A crystal with a heat capacity at 300 K of 22.56 J/(K·mol of atoms), within 0.30 J/(K·mol of atoms), was sought among 14 crystals of space group P4/mmm. The heat capacity at 300 K was calculated for one candidate after another with PBEsol in Quantum ESPRESSO. Listed below is the mean nearest-neighbour distance of each candidate, taken from earlier calculations.

```
candidate  mean nearest-neighbour distance (Å)
Na2IBr                                    3.09
TaNbMo2                                   2.76
AlCuRh2                                   2.55
MgCdO2                                    2.26
SrCaF4                                    2.40
HfTiCN                                    2.20
ZrNbC2                                    2.27
Ag2BrCl                                   2.77
Na2BrCl                                   2.89
Sc2SeS                                    2.64
ScTiN2                                    2.16
BaSrF4                                    2.55
Rb2IBr                                    3.54
K2IBr                                     3.39
```

For crystals of space group P4/mmm, a larger mean nearest-neighbour distance has been found in earlier results to go mostly with a higher heat capacity at 300 K. The choice was guided by this.

1. First, Na2BrCl was calculated, with a result of 25.70 J/(K·mol of atoms).
2. Too high a result was obtained, and the next candidate, SrCaF4, was picked for its smaller mean nearest-neighbour distance of 2.40 Å. Its result is 23.07 J/(K·mol of atoms).
3. By a linear estimate through the last two results, the target lies at a mean nearest-neighbour distance of about 2.30 Å. Among the remaining candidates, ZrNbC2 is closest, at 2.27 Å, and gave 18.95 J/(K·mol of atoms).

No crystal meeting the criteria was identified in three runs. A mean nearest-neighbour distance in the range 2.27 Å to 2.40 Å is indicated by the results and by the rule used for the search, but no candidate that has not yet been tried lies in that range. The best result, 23.07 J/(K·mol of atoms), was obtained for SrCaF4.